We have 11 crystals of space group Pm-3n. We want one whose Debye temperature is 416 K, give or take 8 K. The Debye temperature comes from r2SCAN calculations in the unnamed code, one crystal after another.

We already know the volume per atom of every candidate from earlier calculations. Here they are.

| candidate | volume per atom (Å³) |
|---|---|
| Hf3Ge | 19.85 |
| Nb3Ni | 16.29 |
| Cr3Si | 11.24 |
| Zr3Al | 21.29 |
| V3Si | 12.79 |
| AlW3 | 15.36 |
| Nb3Sb | 18.41 |
| Mo3Ge | 15.02 |
| Mo3Si | 14.57 |
| V3Ni | 12.45 |
| Nb3Ir | 17.08 |

Among crystals of space group Pm-3n, earlier results link volume per atom and Debye temperature: those with a larger volume per atom mostly have a lower Debye temperature. This helps us pick. We start with Mo3Si. The result is 537 K. This is too high. So the next crystal should have a larger volume per atom. We take Nb3Ir, with volume per atom 17.08 Å³. It gives 400 K. From a straight line through the two most recent points, a volume per atom of about 16.79 Å³ is expected to meet the target. Among those left, Nb3Ni (16.29 Å³) is nearest, and its result is 411 K. This crystal meets the target of 416 K. The search ends after three runs.